**Search among crystals that contain lead for a target volume per atom**

The task is to find which of 11 crystals that contain lead has a volume per atom of 14.30 Å³, within 1.00 Å³. The volume per atom is calculated for one candidate at a time, with PET-MAD-S 1.6+D3(BJ) in UPET 0.3.1.

The following table gives the mean atomic mass of each candidate, known beforehand.

| candidate | mean atomic mass (u) |
|---|---|
| Zn5PbSe3S3 (Cm) | 72.3 |
| SnPb3O4 (Pm) | 100.5 |
| Cs2CdPbCl6 (P4/mmm) | 79.8 |
| SrPbPI (Pmm2) | 113.2 |
| Hg5PbSe3S3 (Cm) | 128.6 |
| Cs2Pb2Br5Cl (I4/mmm) | 111.5 |
| Sr2SnPbF8 (P4mm) | 54.4 |
| La2PbS4 (I-42d) | 87.6 |
| Mg5PbSe3S3 (Cm) | 55.2 |
| Ba2SnPbF8 (P4mm) | 62.7 |
| Li8PbO6 (R-3) | 23.9 |

For crystals that contain lead, earlier results link mean atomic mass and volume per atom. A higher value of one mostly comes with a higher value of the other. The choice of candidates follows this.

The first run is for Hg5PbSe3S3. It gives 28.42 Å³.

Too high a value calls for a lower mean atomic mass. The next candidate is La2PbS4, at 87.6 u. The result is 24.04 Å³.

The result is too high. So the search turns to a lower mean atomic mass. The choice is Sr2SnPbF8, at 54.4 u. Its result is 15.79 Å³.

This result is too high. A crystal with a lower mean atomic mass is therefore next. This is Li8PbO6, with a mean atomic mass of 23.9 u. It gives 8.96 Å³.

This search found no crystal that meets the target of 14.30 Å³. After four runs, the expected mean atomic mass lies between 23.9 u and 54.4 u. None of the candidates not yet tried has a value there. The closest result came from Sr2SnPbF8, at 15.79 Å³.